## Searching crystals with the half-Heusler structure that contain antimony for a target minimum optical phonon frequency

Search among 9 crystals with the half-Heusler structure that contain antimony for one with a minimum optical phonon frequency of 140.6 cm⁻¹, with a tolerance of 2.0 cm⁻¹. The minimum optical phonon frequency of each candidate is calculated in turn, with PET-OMat-S in UPET 0.3.1.

Previous calculations give these mean nearest-neighbour distances for the candidates.

```
candidate  mean nearest-neighbour distance (Å)
LuNiSb                                  2.7088
MgAgSb                                  2.8380
MgAuSb                                  2.8264
MgCuSb                                  2.6991
ZnNiSb                                  2.5739
MnAuSb                                  2.7999
MnCuSb                                  2.6437
MgInSb                                  3.0736
FeNiSb                                  2.5410
```

Among crystals with the half-Heusler structure that contain antimony, a larger mean nearest-neighbour distance has mostly gone with a lower minimum optical phonon frequency in earlier results, so the choice is made with that in mind. Starting with MgAuSb, the result is 107.9 cm⁻¹. With the value too low, MnCuSb comes next for its smaller mean nearest-neighbour distance of 2.6437 Å, and it gives 132.7 cm⁻¹. A linear estimate from the last two results places the target near a mean nearest-neighbour distance of 2.5855 Å. The closest remaining candidate is ZnNiSb (2.5739 Å), which gives 139.9 cm⁻¹. Found it. This crystal meets the tolerance after three runs.